Search among 8 crystals that contain phosphorus for a minimum direct gap of 1.431 eV, within 0.090 eV. Each candidate is calculated separately with PW91, using FLEUR. The crystal structures had been relaxed with LDA beforehand.

The table below gives the known mean atomic mass of each candidate.

\begin{tabular}{lrr}
\hline
candidate & structure & mean atomic mass (u) \\
\hline
GaInP2 & P-4m2 & 62 \\
Ga2AsP & P-4m2 & 61 \\
AlP & zinc blende & 29 \\
Al3AsP2 & P3m1 & 36 \\
In2AsP & P-4m2 & 84 \\
In3AsP2 & P3m1 & 80 \\
Ga3AsP2 & P3m1 & 58 \\
Al2AsP & P-4m2 & 40 \\
\hline
\end{tabular}

Within crystals that contain phosphorus, earlier results show that candidates with a higher mean atomic mass mostly have a smaller minimum direct gap. The next candidate is chosen accordingly. First candidate: Ga2AsP, with 1.271 eV. Too low, so a lower mean atomic mass is chosen: Ga3AsP2, at 58 u. Result: 1.416 eV. The result is within the tolerance, so this is the crystal that was looked for.